For 13 crystals of space group R-3, the question is which one has a formation energy of -2.519 eV/atom within 0.100 eV/atom. Runs use PBEsol with VASP, one crystal at a time. Earlier calculations give the volume per atom of each candidate, listed below.

| candidate | volume per atom (Å³) |
|---|---|
| BaCu2Bi2O8 | 14.4 |
| GaInO3 | 11.2 |
| Ca2ScBiO6 | 13.2 |
| Lu6AlGaO12 | 12.5 |
| AsTe3H | 22.7 |
| La2TeO6 | 14.2 |
| CsAlC2O6 | 13.0 |
| Mo6SbS8 | 17.7 |
| Li2NbBiS6 | 20.5 |
| YAlO3 | 11.2 |
| MgGeO3 | 9.8 |
| InCu6AuS4 | 16.1 |
| Mg2TiSiO6 | 9.5 |

In earlier results for crystals of space group R-3, those whose volume per atom is larger mostly have a higher formation energy. The selection follows this rule, restricted to crystals of space group R-3. First candidate: YAlO3, giving -3.297 eV/atom. Below target, so a larger volume per atom is needed. La2TeO6, at 14.2 Å³, gives -2.545 eV/atom. The search stops here, since this crystal meets the target. Total: two runs.